A search was made among 14 crystals that contain niobium for a Young's modulus of 89.20 GPa, within 10.00 GPa, with each candidate calculated in turn using PET-OMat-S in UPET. Previously calculated values of the formation energy for the candidates were as follows.

```
candidate	structure	formation energy (eV/atom)
NbCrW2As2	P4mm	-0.03
Ti3Nb3SiGe2	P-62m	-0.63
TaNbMo2	Cmmm	-0.08
Nb3WC2	Cm	-0.41
TaNb3P4	C2	-0.97
Ta2Nb3WC3N3	P31m	-0.70
NbSi3Ge3C	R3m	0.33
NbZn3	Cu3Au type	-0.17
ZrTaNbN3	P3m1	-1.23
TiNbH4	R-3m	-0.38
Sc2TiNbAg4	Pmm2	0.02
Nb5TeSeS2	Cm	-0.70
TaNb4C2N3	P-6m2	-0.80
Nb4VC2N3	Cm	-0.79
```

In earlier results for crystals that contain niobium, crystals whose formation energy was higher mostly had a lower Young's modulus. Candidates were chosen with this in mind. Nb5TeSeS2 was calculated first, and its Young's modulus was found to be 156.42 GPa. As the value exceeded the target, the next candidate was Nb3WC2, whose formation energy was higher at −0.41 eV/atom. The result was 264.15 GPa. The result for Nb3WC2 moved away from the target, contrary to the rule of thumb, which showed that the formation energy was not the only factor. Being too high, the result led to the choice of Sc2TiNbAg4, a crystal with a higher formation energy of 0.02 eV/atom, which yielded 86.69 GPa. With this result the search was complete, as the crystal met the target.